For TiB2 (P6/mmm), the share of Ti replaced by Hf giving a transverse speed of sound of 4.9 km/s (within 0.2 km/s) is determined by PET-OMAD-S calculations in UPET. Results can be obtained for 0, 33.3, 66.7 and 100 %, but not for intermediate or other settings.

A first run at 0 % gives 7.4 km/s.

With the value of the first run too high at the extreme setting, the search can proceed in one direction only. It continues with 33.3 %, giving 5.7 km/s.

The last step went the right way but not far enough, so 66.7 % is next. It gives 4.8 km/s.

This satisfies the target within tolerance, and the search ends.

Exactly 4.9 km/s corresponds, by interpolation, to about 63.0 %.